Which of 8 crystals of two elements has a mean nearest-neighbour distance of 1.97 Å, within 0.02 Å? The mean nearest-neighbour distance is calculated with LDA in SIESTA 5.4.2, one candidate at a time.

Each candidate comes with a known mean atomic mass:

| candidate | mean atomic mass (u) |
|---|---|
| WO2 (P4_2/mnm) | 71.95 |
| LiCl (wurtzite) | 21.20 |
| TaGe (P6_3/mmc) | 126.79 |
| ScF3 (ReO3 type) | 25.49 |
| VO2 (C2/m) | 27.65 |
| SiSn7 (I-42m) | 107.38 |
| Ge7Pb (P3m1) | 89.45 |
| NiRu (P4/mmm) | 79.88 |

Among crystals of two elements, a higher mean atomic mass mostly goes with a larger mean nearest-neighbour distance, according to earlier results. The choice of candidate follows this. Calculated first, Ge7Pb gives a mean nearest-neighbour distance of 2.49 Å. That is too high, so a crystal with a lower mean atomic mass comes next: ScF3, with 25.49 u. It gives 1.98 Å. It is therefore the crystal that was sought, and no further candidates need checking.